### Matching a target maximum zone-centre phonon frequency without LO shift within crystals that contain arsenic

The aim is to find, among 15 crystals that contain arsenic, a crystal whose maximum zone-centre phonon frequency without LO shift is within 8.00 cm⁻¹ of 312.72 cm⁻¹. Each candidate is calculated in turn with r2SCAN in the unnamed code.

Earlier calculations give the following values of mean nearest-neighbour distance for the candidates.

```
candidate   structure  mean nearest-neighbour distance (Å)
Mg2As2O7         C2/m                               1.7456
Al5Sb2As3        Imm2                               2.4989
ZrTiCo2As2      P-4m2                               2.4531
ZnSiAs2         I-42d                               2.3875
Al3AsP2          P3m1                               2.3846
Ga4Sb3As         P3m1                               2.5776
Al4GaAs4P         R3m                               2.4298
GaAs             Pa-3                               2.4137
IrAs2          P2_1/c                               2.4424
Hg2GeSnAs4        I-4                               2.5278
Al2In4As5P       P3m1                               2.5247
Cd2Sn2AsP3         C2                               2.5484
TaGaCd2As4       Pmm2                               2.4925
AlGa2AsP2        P3m1                               2.3804
AlGa2AsP2        Imm2                               2.3760
```

Since earlier results for crystals that contain arsenic show that a larger mean nearest-neighbour distance mostly goes with a lower maximum zone-centre phonon frequency without LO shift, the choice follows this trend.

1. For the first candidate, Al4GaAs4P, the maximum zone-centre phonon frequency without LO shift is 440.88 cm⁻¹.
2. A larger mean nearest-neighbour distance should lower the result, so Ga4Sb3As (2.5776 Å) is calculated next, giving 249.68 cm⁻¹.
3. From the last two results, a straight line suggests a mean nearest-neighbour distance of about 2.5289 Å. Hg2GeSnAs4, with 2.5278 Å, is nearest among the rest and gives 248.69 cm⁻¹.
4. Against the rule of thumb, Hg2GeSnAs4 moved the result away from the target. The mean nearest-neighbour distance is evidently not the only factor, and the search goes on. Being too low, the result calls for a smaller mean nearest-neighbour distance. ZrTiCo2As2, with 2.4531 Å, gives 296.39 cm⁻¹.
5. The value falls short of the target, so IrAs2, with a smaller mean nearest-neighbour distance of 2.4424 Å, comes next and gives 317.81 cm⁻¹.

This crystal matches the target of 312.72 cm⁻¹ within tolerance and is the one sought, found after five runs.